### Determination of the biaxial strain in the (001) plane yielding a specified volume per atom for ScN (rock salt)

A volume per atom of 11.98 Å³, within 0.04 Å³, was sought for ScN (rock salt) by varying the biaxial strain in the (001) plane. All runs were performed with PBEsol in VASP 6.6.1. Only the values 0, +1.5, +3 and +4.5 % can be sampled in the calculations.

The first run, at +3 %, gave 11.70 Å³.

The result up to this point was too low. This, together with the fact that stretching a crystal usually gives it more volume, led to +4.5 % being calculated next, and 11.96 Å³ was obtained. The target is thus reached at +4.5 %, with 11.96 Å³.